At what share of Ge replaced by C does the Young's modulus of SiGe (zinc blende) come to 142 GPa, within 8 GPa? I answered this with PBEsol calculations in VASP 6.6.1. Only a fixed set of settings was available for the calculations, namely 0, 25, 75 and 100 %, so the answer has to be one of these.

The search began with a run at 100 %, giving 438 GPa. The first run used the setting at one end of the available range, and the value it gave was too high. This meant that only the settings on one side of it were left to try, so the next run used 75 %, which gave 264 GPa. Moving in the same direction but further, to 25 %, gives 160 GPa. Since the last step did not go far enough, the next run was at 0 %, further on. The result is 140 GPa. The run at 0 % gives 140 GPa, close enough to 142 GPa, and the search stopped here after four runs.